Pressure needed for a given mean nearest-neighbour distance of ZrMoN2 (R-3m)

The question is at which pressure the mean nearest-neighbour distance of ZrMoN2 (R-3m) reaches 2.20 Å, within 0.01 Å. Calculations with r2SCAN in VASP 6.6.1 answer it. Runs are available only at 0, 5, 10 and 20 GPa.

The first run, at 0 GPa, gives 2.23 Å. So far the result is too high. Because pressure usually brings the atoms closer together, the search moved to 5 GPa. That run gave 2.22 Å. The direction was right, and the step was too small. At 10 GPa, further on, the result is 2.20 Å. No further runs are needed. The tolerance is met.

The runs are summarized in the table below. They appear in the order in which they were carried out.

| pressure (GPa) | mean nearest-neighbour distance (Å) |
|---|---|
| 0 | 2.23 |
| 5 | 2.22 |
| 10 | 2.20 |